We searched 12 crystals that contain phosphorus for one with a band gap of 0.647 eV, within 0.030 eV, calculating the band gap of each candidate in turn with PBEsol in Quantum ESPRESSO. All structures used here had first been relaxed with PBE. The following table lists the mean atomic mass, already known for each candidate.

```json
[
  {"candidate": "TaNbP2", "structure": "P3m1", "mean atomic mass (u)": 84.0},
  {"candidate": "AlB2AsP2", "structure": "P3m1", "mean atomic mass (u)": 30.9},
  {"candidate": "CrFeNi2P2", "structure": "P-62m", "mean atomic mass (u)": 47.9},
  {"candidate": "Sr2Pd4SbAs2P", "structure": "P4mm", "mean atomic mass (u)": 90.3},
  {"candidate": "Cs4PBr", "structure": "R-3m", "mean atomic mass (u)": 107.1},
  {"candidate": "Al5As2P3", "structure": "I-4m2", "mean atomic mass (u)": 37.8},
  {"candidate": "Al4Ga2Sb3As2P", "structure": "Pm", "mean atomic mass (u)": 66.1},
  {"candidate": "Ga2AsP", "structure": "P3m1", "mean atomic mass (u)": 61.3},
  {"candidate": "GaInAsP", "structure": "R3m", "mean atomic mass (u)": 72.6},
  {"candidate": "Al2B4P5N", "structure": "Cm", "mean atomic mass (u)": 22.2},
  {"candidate": "Cs4Sb3AsP2", "structure": "Cm", "mean atomic mass (u)": 103.4},
  {"candidate": "Al3SbP2", "structure": "Imm2", "mean atomic mass (u)": 44.1}
]
```

For crystals that contain phosphorus, earlier results had shown that the mean atomic mass and the band gap mostly moved in opposite directions, with a higher mean atomic mass giving a smaller band gap. We relied on this when choosing.

First, Al2B4P5N was calculated, giving a band gap of 0.867 eV. Because the last result was too high, Al5As2P3, with a higher mean atomic mass of 37.8 u, was calculated next and gave 1.338 eV. Against expectation from the rule of thumb, the value for Al5As2P3 moved away from the target, so other factors besides mean atomic mass played a part. The search was continued. Because the last result was too high, TaNbP2, with a higher mean atomic mass of 84.0 u, was calculated next and gave 0.000 eV. From the last two results, a linear estimate pointed to a mean atomic mass of about 61.7 u. Among the remaining candidates, Ga2AsP was closest, with 61.3 u, and its result was 0.636 eV. This crystal met the requirement, and no further candidates were checked.